Question: which of 9 crystals of space group R-3m has a net spin moment per atom of 1.998 μB, within 0.040 μB? The net spin moment per atom is calculated with WC in SIESTA 5.4.2, one candidate at a time. The calculations use structures relaxed beforehand with PBE.

Known density of states near the Fermi level, taken from earlier calculations, per candidate:

```
candidate   DOS within 0.2 eV of the Fermi level (states/eV per atom)
MnFe4Ni2                                                        1.426
Mn2GaAg4Sn                                                      0.327
Mn2GaAg4Pb                                                      0.349
FePd                                                            0.943
AlCo                                                            0.924
AlInCo4Ru2                                                      0.709
Mn2GaAg4Si                                                      0.321
MnPd                                                            0.717
Mn2AlInCo4                                                      0.705
```

In earlier data on crystals of space group R-3m, candidates whose density of states near the Fermi level is higher mostly also have a net spin moment per atom that is larger. The next pick relies on this.

Run 1 is AlInCo4Ru2. Its net spin moment per atom comes out as 1.078 μB.

Too low. Next is a crystal with a higher density of states near the Fermi level, MnFe4Ni2 at 1.426 states/eV per atom. Result: 2.010 μB.

This is the one that was looked for, with the target of 1.998 μB met.